## Searching among films with (110) faces for a set value of ionisation energy

The question is which of 11 films with (110) faces has an ionisation energy of 6.312 eV, within 0.100 eV. The ionisation energy is calculated one candidate at a time with LDA in VASP 6.6.1. For each candidate, the mean nearest-neighbour distance is already available from earlier calculations. These values are collected in the following table.

| candidate | crystal structure | film | mean nearest-neighbour distance (Å) |
|---|---|---|---|
| Sc2Si2O7(110) | C2/m | 5.0 Å | 1.70 |
| SiO2(110) | rutile | 5.9 Å | 1.69 |
| BaSrTe2(110) | – | 10 Å, Sr at the surface | 3.25 |
| MgZnO2(110) | P4/mmm | 8.4 Å | 2.09 |
| TiO2(110) | I4_1/amd | 4.0 Å | 1.82 |
| LuPtBi(110) | half-Heusler | 9.2 Å | 2.74 |
| SrO(110) | rock salt | 7.2 Å | 2.35 |
| CsTl2Cl3(110) | – | 8 Å, Tl at the surface | 3.26 |
| HfO2(110) | rutile | 13.5 Å | 1.99 |
| AlP(110) | zinc blende | 7.7 Å | 2.32 |
| ZnSnP2(110) | I-42d | 3.9 Å | 2.33 |

For films with (110) faces, earlier results link the mean nearest-neighbour distance and the ionisation energy. Where the mean nearest-neighbour distance is larger, the ionisation energy is mostly lower. This guides the selection. We start with MgZnO2(110). The calculation gives 4.751 eV. The value is below the target. The next candidate needs a smaller mean nearest-neighbour distance. Sc2Si2O7(110) has 1.70 Å and gives 7.290 eV. A straight line through the last two results puts the target at a mean nearest-neighbour distance of about 1.85 Å. Of the crystals left, TiO2(110) comes nearest with 1.82 Å, and it gives 6.299 eV. This crystal meets the requirement. The search ends after three runs.